Problem: at which biaxial strain in the (001) plane does the density of Pt2Ir (Immm) reach 21.2 g/cm³, within 0.1 g/cm³? Calculations with PET-OMAD-S in UPET answer this. Runs can be carried out at 0, +1, +2 and +3 % and at no other setting.

The first run, at 0 %, gives 21.9 g/cm³. With the value too high, the next setting is chosen on the side indicated by physics: stretching a crystal usually lowers its density. This gives +1 %, with the result 21.7 g/cm³.

A line through the last two points meets the target at about +3.5 %. The run at +3 %, the nearest setting, yields 21.2 g/cm³. The result lies within the tolerance, and the search stops here, after three runs.